A minimum direct gap of 0.495 eV, within 0.005 eV, is targeted for AlGa2SbAs2 (Imm2) by varying the strain along [100] under uniaxial stress. All runs were made in VASP with revTPSS. Geometries were taken from a previous relaxation with r2SCAN. Only a fixed set of settings can be used for the runs, namely 0, +0.75, +1.5 and +2.25 %.

Starting at 0 %, the result is 0.595 eV. +0.75 % was taken next, giving 0.564 eV. This follows because the first run, made at an extreme setting, was too high, so only settings on one side were left. A straight line through the last two runs reaches the target at about +2.42 %. The nearest available setting is +2.25 %, which gives 0.498 eV. That lies within the tolerance, and no further runs were needed.

For reference, the complete set of runs is given below, in the order in which they were performed.

```
strain (%)	minimum direct gap (eV)
0	0.595
0.75	0.564
2.25	0.498
```